The aim was to find the strain along [100] under uniaxial stress for which the mean nearest-neighbour distance of SiGeO4 (Cmmm) equals 1.818 Å within 0.001 Å. All runs used PBEsol in VASP 6.6.1. Calculations are available only at the following settings: -1.6, -0.8, 0, +0.8 and +1.6 %.

The first setting, 0 %, gives a value of 1.809 Å.

It is known that stretching a crystal usually moves its atoms apart. As the value so far was too low, the search moved to +0.8 %, where the result was 1.813 Å.

Drawing a straight line through the two most recent runs gives an estimate of about +1.80 %. The nearest setting available is +1.6 %, which yields 1.818 Å.

This lies within the tolerance of the target value, and the search therefore stops here.